Which of 12 crystals that contain rhenium has a shear modulus of 42 GPa, within 3 GPa? To answer this, we calculate the shear modulus of one candidate after another with SevenNet-l3i5 in SevenNet.

The table below lists the volume per atom of the candidates, as obtained in earlier calculations.

| candidate | structure | volume per atom (Å³) |
|---|---|---|
| Ru5Re | P-62m | 14.11 |
| AlCoNiRe | P4mm | 12.39 |
| Zr2Cr2ReW | C2/m | 16.83 |
| ReW3O12 | P4/mmm | 14.22 |
| Re3MoTe4S4 | R3m | 22.39 |
| NbReB | Fmmm | 12.68 |
| AlRe2B2 | Cmmm | 11.13 |
| CoReP | Pnma | 11.95 |
| Fe2Re | P6_3/mmc | 11.76 |
| TaReSi2Pb2 | C2/m | 18.24 |
| MnIn4Ni8Re3 | Pm-3m | 14.14 |
| Y2AlRe2Sb | Amm2 | 21.29 |

Among crystals that contain rhenium, a larger volume per atom has mostly gone together with a lower shear modulus in earlier results. We use this tendency to choose among the candidates. Starting with CoReP, we obtain 67 GPa. The value lies above the target, which points to a crystal with a larger volume per atom. For ReW3O12, with 14.22 Å³, the result is 114 GPa. The result for ReW3O12 has moved away from the target, contrary to the rule of thumb. Evidently the volume per atom is not all that determines the outcome. The search continues. As the result is too high, we proceed to Re3MoTe4S4, whose volume per atom of 22.39 Å³ is larger. The calculation gives 15 GPa. The last two results suggest, on a straight line, a volume per atom of about 20.16 Å³. We therefore calculate Y2AlRe2Sb, whose volume per atom of 21.29 Å³ is the closest remaining, and obtain 40 GPa. This meets the requirement, and the search is complete after four runs.